I want to know at which share of Hf replaced by Zr the volume per atom of HfSe2 (CdI2 type) reaches 24.261 Å³, within 0.006 Å³. I answer this with PBE+D3(BJ) calculations in VASP 6.6.1. The available runs cover 0, 25, 50, 75 and 100 % and nothing in between.

I start at 50 % and get 24.301 Å³. The result lies above the target. I do not yet know which way to go, so I try 0 %, which gives 24.223 Å³. The linear estimate from the last two points is 24 %. I take 25 % as the nearest available setting. It gives 24.263 Å³. This lies close enough to the target of 24.261 Å³, and I stopped after three runs.

All runs described above are listed below in the order I made them.

```
share replaced (%)  volume per atom (Å³)
50                                24.301
0                                 24.223
25                                24.263
```